For Ag3AsS4 (Pmn2_1), the thickness of a film with (100) faces is varied until the mean nearest-neighbour distance is 2.323 Å within 0.003 Å. Each run is a PET-OMat-S calculation in UPET. Calculations are available at 3.9, 7.7, 11.6 and 15.5 Å and at no other settings.

At 7.7 Å the result is 2.312 Å. The value is below the target. A single run says nothing about direction, so 11.6 Å is tried as well and gives 2.322 Å. Target reached within the tolerance after two runs, so no further runs are needed.